A search through crystals that contain tantalum for a given density

Calculations with PET-MAD-S 1.6 in UPET, one candidate at a time, are used to find which of 13 crystals that contain tantalum has a density of 8.10 g/cm³, allowing 0.30 g/cm³. The mean atomic mass of all candidates is already available and is shown below.

| candidate | structure | mean atomic mass (u) |
|---|---|---|
| TaSi2 | P6_422 | 79.04 |
| Ta2Al5Cu | P4/mmm | 70.04 |
| Ta2NbV3N6 | P31m | 57.64 |
| Ta3VO10 | Amm2 | 53.84 |
| ZrTaCN | R3m | 74.55 |
| ZrHf2TaSi4 | Pmm2 | 92.69 |
| SrTaNO2 | I4/mcm | 62.91 |
| TaW7 | C2/m | 183.48 |
| TaNbGeSe | P1 | 106.36 |
| TaNbW2 | P2/m | 160.38 |
| HfTa3O8 | Pmmm | 70.78 |
| TaNb | P4/nmm | 136.93 |
| Ta5NbN6 | P-62m | 90.14 |

Among crystals that contain tantalum, the mean atomic mass and the density tend to rise together in earlier results, so a higher mean atomic mass points to a higher density. This helps decide where to look.

For ZrTaCN, the first crystal tried, the result is 10.50 g/cm³. Being too high, the result points towards a lower mean atomic mass, so Ta3VO10 is tried next. Its mean atomic mass is 53.84 u, and it yields 5.50 g/cm³. A linear estimate places the target at a mean atomic mass of around 64.61 u, so the next candidate is SrTaNO2, whose mean atomic mass is 62.91 u. It gives 8.06 g/cm³. With that, the target of 8.10 g/cm³ is met within the tolerance, and the search has found its crystal after three runs.